Target: a formation energy of −0.4859 eV/atom ± 0.0700 eV/atom. Candidates: 12 crystals of space group R-3m that contain selenium. Method: r2SCAN+rVV10, VASP 6.6.1, one candidate per run.

For each candidate, the volume per atom is already available from previous calculations, as follows.

| candidate | volume per atom (Å³) |
|---|---|
| GePb3Se4 | 30.01 |
| NaTlSe2 | 24.94 |
| Bi2Te2Se | 33.09 |
| Sc2Te2Se | 27.60 |
| AlSiSe | 23.39 |
| Sb2Te2Se | 31.04 |
| Cd2TeSe | 25.20 |
| LiYSe2 | 22.85 |
| Bi2Se3 | 29.06 |
| As2Te2Se | 26.72 |
| LiInSe2 | 21.36 |
| Sc2Se3 | 24.25 |

For crystals of space group R-3m that contain selenium, previous results show that the formation energy is mostly higher where the volume per atom is larger. The next candidate is chosen with this in mind.

1. Candidate 1: NaTlSe2. Result: −0.6606 eV/atom.
2. Below target. Next: Cd2TeSe, larger volume per atom (25.20 Å³). Result: −0.4964 eV/atom.

The result matches the target of −0.4859 eV/atom, so this crystal is the one looked for, found after two runs.